Which biaxial strain in the (11-20) plane gives Mg5HgSe2S4 (P3m1) a mean nearest-neighbour distance of 2.4827 Å, to within 0.0010 Å? Runs with MACE-MPA-0 in MACE settle the question. You can run the calculation only at -4.5, -3, -1.5 and 0 %.

At 0 %, the first calculation yields 2.5047 Å.

The current value is too high. From physics we know that stretching a crystal usually moves its atoms apart, so −3 % is the sensible next choice. It yields 2.4831 Å.

That meets the target within the tolerance. The search ends here, after two runs.